Which biaxial strain in the (001) plane gives Y2Sc5GaN8 (P4/mmm) the right mean nearest-neighbour distance

So, for Y2Sc5GaN8 (P4/mmm): which biaxial strain in the (001) plane brings its mean nearest-neighbour distance to 2.2022 Å, to within 0.0020 Å? We'll work it out with SevenNet-l3i5, using SevenNet. The runs are limited to -2, -1, 0, +1 and +2 %, with nothing in between.

The first run, at +1 %, gives 2.2138 Å. We're over the target. To see which way things go, we try 0 %, and that gives 2.2255 Å.

If you draw a straight line through the last two points, it reaches the target near +2.0 %. So we go to +2 %, the closest available, and get 2.2021 Å. That lands inside the tolerance around the target of 2.2022 Å, so we stop.